Which of 11 crystals that contain palladium has a density of 10.7 g/cm³, within 0.2 g/cm³? I calculate the density one candidate at a time with PBEsol in VASP 6.6.1. Each candidate's mean atomic mass is known in advance. The table gives it.

| candidate | mean atomic mass (u) |
|---|---|
| PdTeS (Pca2_1) | 88.7 |
| NiPd2IrGe2 (P-6m2) | 101.5 |
| Nd2PdO4 (I4/mmm) | 65.6 |
| Na4PdPt (R-3m) | 65.6 |
| Ni2Pd4Ge2Sn (Pm) | 89.7 |
| Pd2BiSb (P-6m2) | 135.9 |
| Co4PdPt2Rh (P2/m) | 104.4 |
| Pd3PtSi3Ge (Pm) | 83.9 |
| Pd3IrSi4 (Pm) | 78.0 |
| MnCoPd (P-3m1) | 73.4 |
| Ta2PdO6 (P-42_1m) | 62.7 |

Earlier results for crystals that contain palladium show that those with a higher mean atomic mass mostly have a higher density. I use this to guide the choice.

First, Na4PdPt: 4.2 g/cm³.

Too low. I pick Pd2BiSb, with a higher mean atomic mass of 135.9 u, and get 10.7 g/cm³.

This crystal meets the target, which ends the search after two runs.